# Selecting a crystal from crystals of space group Im-3m by its density

Which of 8 crystals of space group Im-3m has a density of 14.199 g/cm³, within 0.200 g/cm³? The density is calculated for one candidate at a time with PBEsol in VASP 6.6.1. Each candidate's mean atomic mass is already known. The table below lists these values.

| candidate | mean atomic mass (u) |
|---|---|
| Cu3Ru5 | 87.00 |
| Ga4FeIr3 | 113.92 |
| Cd4Ni | 101.67 |
| BaSr3Sn4O12 | 53.35 |
| Zr3Cu4Pd | 79.28 |
| Ti3AlCo4 | 50.79 |
| AlRu4Si3 | 64.44 |
| Ti4FeRe3 | 100.74 |

Previous results for crystals of space group Im-3m point to a common trend, in which candidates with a higher mean atomic mass mostly have a higher density. This trend is used to pick the next candidate.

1. The search begins with AlRu4Si3, which gives 8.619 g/cm³.
2. Since the value is too low, a candidate with a higher mean atomic mass is chosen next. This is Cd4Ni, whose mean atomic mass is 101.67 u, and its result is 7.909 g/cm³.
3. The calculation for Cd4Ni did not follow the rule of thumb and moved away from the target. This means the mean atomic mass does not account for everything, and further candidates are tried. To bring the value up, the next candidate should have a higher mean atomic mass. The choice is Ga4FeIr3, at 113.92 u, which gives 14.224 g/cm³.

With this result inside the tolerance, the crystal is identified, and the workflow stops after three runs.